The aim was to find the pressure at which the density of SiGe (P3m1) reached 4.002 g/cm³ within 0.009 g/cm³. This was determined from Tersoff calculations in LAMMPS. The grid of settings comprised 0, 1, 2 and 4 GPa only.

The initial setting was 1 GPa, giving 3.975 g/cm³. Because pressure raises the density, and the result up to that point was too low, 4 GPa was chosen next. It gave 4.101 g/cm³. A straight line through the last two runs reached the target at about 1.6 GPa. The nearest available setting was 2 GPa, which gave 4.018 g/cm³. No available setting reproduced the target of 4.002 g/cm³ within the tolerance. It lay between the results for the neighbouring settings 1 GPa and 2 GPa. The better of these was 2 GPa, with 4.018 g/cm³, and a straight line through both results crossed the target at approximately 1.6 GPa.